# The mean nearest-neighbour distance of RuWN (P4/nmm) as a function of strain along [100] under uniaxial stress

We ask at which strain along [100] under uniaxial stress the mean nearest-neighbour distance of RuWN (P4/nmm) reaches 2.3120 Å, within 0.0009 Å. PET-OMat-S calculations in UPET answer this. Calculations are available only at -2.4, -1.2, 0, +1.2 and +2.4 %.

A first run at 0 % yields 2.3030 Å.

The current result is too low. It is known that stretching a crystal usually moves its atoms apart. The search therefore moves to +2.4 %, which gives 2.3115 Å. The target is reached within the tolerance. In total, two runs were made.